# Finding a wanted band gap among crystals that contain silver

Target: a band gap of 6.1 eV, within 0.1 eV. Candidates: 11 crystals that contain silver. Each is calculated with PBE0@PBE in GPAW 26.7.0, one at a time. Before these calculations, all structures had been relaxed with r2SCAN.

The candidates and their known mean atomic mass are listed here.

| candidate | mean atomic mass (u) |
|---|---|
| NbAgN2 (R-3m) | 57 |
| AgGaS2 (I-42d) | 60 |
| ZnAg2SnS4 (Pmn2_1) | 66 |
| Ag3AsSe3 (R3c) | 91 |
| Cs2AgSbCl6 (Fm-3m) | 71 |
| Cs2AgSbI6 (Fm-3m) | 126 |
| Rb2YAgCl6 (Fm-3m) | 58 |
| Rb2InAgCl6 (Fm-3m) | 61 |
| Cs2AgSbBr6 (Fm-3m) | 97 |
| GaAgSeS (I2_12_12_1) | 72 |
| InAgW2O8 (P2/c) | 60 |

Earlier data on crystals that contain silver show a trend. A higher mean atomic mass mostly comes with a smaller band gap. Ag3AsSe3 is calculated first. The band gap is 2.1 eV. The value is below the target, so we pick a lower mean atomic mass. Rb2YAgCl6 has 58 u and gives 6.0 eV. This crystal is the one that was looked for.